Task: tune the biaxial strain in the (001) plane until TaNb2CN2 (Imm2) has a density of 10.3 g/cm³, within 0.1 g/cm³. All runs are MACE-MPA-0 in MACE 0.3.16. The available settings are limited to -3, -1.5, 0, +1.5 and +3 %, and the answer must be sought among these.

Starting point 0 %, result 10.0 g/cm³. -3 % is the next setting to try, since the current value is too low and stretching a crystal usually lowers its density. It comes out at 10.3 g/cm³. Close enough to 10.3 g/cm³, so we're done.